Worked example: searching point defects in crystals that contain arsenic for a target change in volume per atom

Here is a search problem. Which of these 11 point defects in crystals that contain arsenic has a change in volume per atom of -1.26 % to within 0.10 %? We answer it with GPAW 26.7.0 at the PBEsol level, one candidate after another. Earlier calculations give the distance to the site's neighbours for each candidate, as listed here.

| candidate | crystal structure | defect | mean distance to neighbours (Å) |
|---|---|---|---|
| SrCaAsI | Pmm2 | 25% Ag, +1% biaxial strain in the (001) plane | 2.4487 |
| Li2AlAuAs2 | R3m | 12.5% Cd | 2.9886 |
| Al3As2P | P3m1 | 8.33% Sn | 2.5994 |
| In3SbAsP | Imm2 | Te-doped, cell of 30 atoms | 2.8719 |
| Al3AsP2 | C222 | 25% Se | 2.5325 |
| Al2BAs3 | P3m1 | Si-doped, cell of 36 atoms | 2.5314 |
| TaNbAs2 | Imm2 | 11.1% Ti, +0.5% biaxial strain in the (001) plane | 2.5892 |
| AlGaSbAs | Pmm2 | 25% Se | 2.5898 |
| ZnCdAsI | R3m | Cu-doped, cell of 28 atoms | 2.3052 |
| Al4GaAs5 | Imm2 | Si-doped, cell of 30 atoms | 2.4222 |
| In5As2P3 | Cm | 11.1% Sn | 2.7206 |

Among point defects in crystals that contain arsenic, a larger distance to the site's neighbours has mostly gone with a larger change in volume per atom in earlier results, which tells us where to look.

First up is Te-doped In3SbAsP, with a result of 0.88 %. That's above the target. Next is AlGaSbAs with 25% Se, whose distance to the site's neighbours is smaller at 2.5898 Å, and it gives -1.22 %. That matches the target of -1.26 %, so the search ends with this crystal.